The minimum direct gap of WSiO5 (I4mm) as a function of pressure

For WSiO5 (I4mm) I wanted the pressure at which the minimum direct gap reaches 2.43 eV, within 0.02 eV. I searched for it with r2SCAN calculations in VASP 6.6.1. The geometries were relaxed with PBEsol in a separate step before I ran these calculations. The settings are limited to 0, 5, 10, 15 and 20 GPa, so any run has to use one of them.

The search began at 10 GPa, with a result of 2.23 eV.

The result lies below the target, but one run says nothing about the direction, so I added a run at 20 GPa. That gave 2.43 eV.

Since this lies within the tolerance, no further runs were needed. The search took two runs in total.